The aim of this search is to find the share of S replaced by Se at which the volume per atom of WS2 (R3m) reaches 20.6 Å³, within 0.1 Å³. Each run is an r2SCAN+D3(BJ) calculation in VASP 6.6.1. Calculations are possible at 0, 16.7, 50, 83.3 and 100 %. Settings in between these values are not covered.

At 50 %, the first calculation gives 19.4 Å³. The value so far is too low, but one run gives no direction. A second run at 83.3 % gives 20.2 Å³.

A straight line through the last two runs reaches the target at about 100 %. The nearest available setting is 100 %, which gives 20.6 Å³. That is close enough to the target of 20.6 Å³, and the search stops after three runs.